### Finding a crystal with a chosen elastic constant C11 among crystals of space group P-4m2

Among 10 crystals of space group P-4m2, a crystal is sought whose elastic constant C11 is 153 GPa, within 4 GPa. Each candidate is calculated in turn with r2SCAN, using VASP.

For each candidate, previous calculations provide the mean nearest-neighbour distance, as shown below.

| candidate | mean nearest-neighbour distance (Å) |
|---|---|
| InBAs2 | 2.284 |
| AgGaS2 | 2.360 |
| AlTlSb2 | 2.743 |
| TlCuO2 | 2.074 |
| In3AuSb2Te2 | 2.795 |
| GaAgTe2 | 2.690 |
| Gd2O3 | 2.302 |
| MgHgSe2 | 2.599 |
| HgCdSe2 | 2.664 |
| Al2GaInSb4 | 2.695 |

Among crystals of space group P-4m2, a larger mean nearest-neighbour distance has in earlier results mostly gone with a lower elastic constant C11. The search makes use of this.

1. Starting with In3AuSb2Te2, the result is 75 GPa.
2. This is too low, so a crystal with a smaller mean nearest-neighbour distance is taken next: AgGaS2, whose mean nearest-neighbour distance is 2.360 Å. It gives 113 GPa.
3. The value lies below the target. The next candidate has a smaller mean nearest-neighbour distance: TlCuO2, at 2.074 Å, which gives 163 GPa.
4. Since the result is too high, InBAs2 is chosen next for its larger mean nearest-neighbour distance of 2.284 Å. The result is 151 GPa.

This crystal is the one sought, and the search ends here.